# Tuning the density of LiHF2 (R-3m) by adjusting the biaxial strain in the (11-20) plane

For LiHF2 (R-3m), the aim is a density of 2.16 g/cm³ within 0.01 g/cm³. The biaxial strain in the (11-20) plane is varied, and each setting is calculated with PBEsol in Quantum ESPRESSO. The calculations are restricted to the following settings: 0, +1.5, +3 and +4.5 %.

Starting at +4.5 %, we obtain 2.12 g/cm³. With the value too low, the choice of the next setting follows from the fact that stretching a crystal usually lowers its density. Accordingly, +3 % is tried next, and it yields 2.16 g/cm³. Since this matches the target of 2.16 g/cm³ within the tolerance, no further runs are needed.